Looking through sheets that contain tellurium for the right electron affinity

Here is the search for an electron affinity of 3.83 eV, within 0.04 eV, among 12 sheets that contain tellurium. Each candidate was calculated in turn with LDA in GPAW. Relaxation of the structures was done earlier, with rev-vdW-DF2. I have listed the band gap for every candidate below, as known from earlier calculations.

| candidate | form | band gap (eV) |
|---|---|---|
| Sn2TeSe | 2 layers | 0.61 |
| Ge4TeSe3 | single layer | 0.99 |
| GeSnBi4Te8 | single layer | 0.70 |
| WMoTe2Se2 | single layer | 1.26 |
| WMoTe4 | 3 layers | 0.87 |
| GeSnTe2 | single layer | 0.76 |
| PbBi2Te4 | single layer | 0.93 |
| W2Te3Se | 2 layers | 1.01 |
| CrSiTe3 | 2 layers | 0.40 |
| MoTe2 | turned 180°, Te over Mo | 0.96 |
| Sb2Te2Se | 2 layers | 0.17 |
| GeBi2Te4 | parallel, Te over Te | 0.82 |

For sheets that contain tellurium, previous results suggest that the band gap and the electron affinity mostly move in opposite directions. Candidates with a larger band gap should therefore have a smaller electron affinity, and I chose on that basis.

The first candidate was GeBi2Te4, and its electron affinity came out as 4.49 eV.

With the result too high, WMoTe2Se2 came next because of its larger band gap (1.26 eV). It gave 3.82 eV.

The target is met by WMoTe2Se2, with 3.82 eV, and the search needed two runs.